Finding the biaxial strain in the (110) plane that gives TiCu (P4/nmm) the mean nearest-neighbour distance we want

For TiCu (P4/nmm), we look for the biaxial strain in the (110) plane that brings the mean nearest-neighbour distance to 2.5072 Å, within 0.0040 Å. Each run uses PBEsol in the unnamed plane-wave code. Here the calculations cover -3.6, -2.4, -1.2 and 0 % and no other settings.

We start at -1.2 % and get 2.5345 Å. Right now we are too high. Here the physics helps: stretching a crystal usually moves its atoms apart. That points us to -3.6 %, which gives 2.4749 Å. The linear estimate from the last two runs puts the target at about -2.3 %. So we go to -2.4 %, the nearest setting we have, which gives 2.5046 Å. Close enough: the result sits within the tolerance, so the search ends here.